The effective hole mass is to be calculated with PBEsol in VASP 6.6.1, one crystal at a time, until one of 15 crystals of space group P2_1 is found with a value of 1.66 mₑ, within 0.07 mₑ.

The band gap of each candidate is known from earlier calculations and is listed in the table below.

```
candidate   band gap (eV)
Na5AlSe2S2          2.321
NbInS2O2            1.508
SiGeSn2O8           1.398
Mg2SiGeN4           3.416
Na3PSe2S2           1.429
Na3AsSe2S2          0.768
La2YAlO6            4.031
SiAsPO7             3.142
Na5YSe2S2           2.461
SiCO4               6.269
CaLiGeHO4           3.896
Cs2HgBr4            2.331
ZnCd3Se4            0.647
MgZnSi2N4           3.657
GaAsP2Se6           0.424
```

In earlier results for crystals of space group P2_1, those with a larger band gap mostly also had a larger effective hole mass. This trend is used to decide which candidate to try next.

We start with GaAsP2Se6. Its effective hole mass comes out as 0.66 mₑ. The result lies below the target, which points to a larger band gap. The next candidate is Na5YSe2S2, with 2.461 eV, and it gives 1.83 mₑ. Joining the last two results by a straight line gives a band gap of roughly 2.165 eV for the target. The nearest candidate left is Na5AlSe2S2 (2.321 eV), and it gives 1.66 mₑ. That is within the tolerance, so this is the crystal the search was meant to find.